This search looked for a crystal among 11 crystals that contain antimony whose Sommerfeld coefficient came to 1.850 mJ/(K²·mol of atoms) within 0.030 mJ/(K²·mol of atoms), calculating each candidate in turn with PBEsol+DMFT in w2dynamics. Before these calculations, all structures had been relaxed using r2SCAN. DMFT describes the paramagnet at 600 K. Values of the quasiparticle mass enhancement, taken from earlier calculations, were available for all candidates and are listed below.

| candidate | structure | mass enhancement |
|---|---|---|
| InNi4Sn2Sb | I4/mmm | 1.2 |
| Nb3Sb | Pm-3n | 1.1 |
| Rh3Sb | Cu3Au type | 1.2 |
| Ni4AgSn2Sb | I4/mmm | 1.2 |
| Cu3SbS4 | Pmm2 | 1.0 |
| NaLuRhSb | P-43m | 1.1 |
| ZnNiSb | half-Heusler | 1.1 |
| InNiSb | half-Heusler | 1.2 |
| Ni3Sn2Sb | P6/mmm | 1.2 |
| NiSnSb | half-Heusler | 1.1 |
| MgNiSb | half-Heusler | 1.2 |

For crystals that contain antimony, earlier results showed that the Sommerfeld coefficient was mostly larger where the quasiparticle mass enhancement was larger. The search made use of this.

The first candidate was ZnNiSb, with a Sommerfeld coefficient of 0.950 mJ/(K²·mol of atoms).

The result fell short of the target, and InNi4Sn2Sb, whose quasiparticle mass enhancement was 1.2, was chosen for its larger quasiparticle mass enhancement. It gave 1.862 mJ/(K²·mol of atoms).

This crystal met the tolerance, and the search stopped after two runs.